Mg2ZnCdO4 (Pm): setting the minimum optical phonon frequency by biaxial strain in the (001) plane

The goal is the biaxial strain in the (001) plane at which Mg2ZnCdO4 (Pm) has a minimum optical phonon frequency of 72.02 cm⁻¹, to within 0.50 cm⁻¹. Runs use PBEsol in VASP. Runs are only possible at the settings -0.8, 0, +0.8 and +1.6 %.

We start at +1.6 % and obtain 80.97 cm⁻¹. +0.8 % is tried next and gives 77.80 cm⁻¹. It was the only direction left, because the first run used an extreme setting and its value was too high. The last two runs, joined by a straight line, point to about -0.66 %. The closest setting we can use is -0.8 %, giving 71.78 cm⁻¹. The result lies within the tolerance, and the search ends after three runs.